The aim here is to find the pressure that gives MgCu2SiO4 (P-3m1) a density of 4.624 g/cm³, within 0.020 g/cm³. I ran the calculations with PBE in VASP. The available settings are 0, 3, 6 and 9 GPa. No runs are possible between or beyond these values.

The first run, at 6 GPa, gave 4.793 g/cm³. The current value is too high. Pressure raises the density, so I chose 3 GPa as the next setting. It gave 4.690 g/cm³.

Following a straight line through the last two runs leads to about 1.1 GPa. The nearest available setting, 0 GPa, gave 4.580 g/cm³. No setting met the tolerance. The target of 4.624 g/cm³ lies between the results for 0 GPa and 3 GPa, which are neighbouring settings, but neither result is close enough. The closer of the two is 0 GPa, at 4.580 g/cm³. A straight line between the two results reaches the target at about 1.2 GPa.